Finding the biaxial strain in the (001) plane that gives CoSi2 (fluorite) a wanted mean nearest-neighbour distance

We want the mean nearest-neighbour distance of CoSi2 (fluorite) to come to 2.324 Å, within 0.001 Å, by changing the biaxial strain in the (001) plane. Calculations with PBE in VASP show when it does. Only the settings -1.5, -0.75, 0, +0.75 and +1.5 % are available for runs.

The search begins at 0 %, which gives 2.320 Å.

The value is too low. Since stretching a crystal usually moves its atoms apart, the next setting to try is +0.75 %, which gives 2.324 Å.

This is within the tolerance, so the search stops here.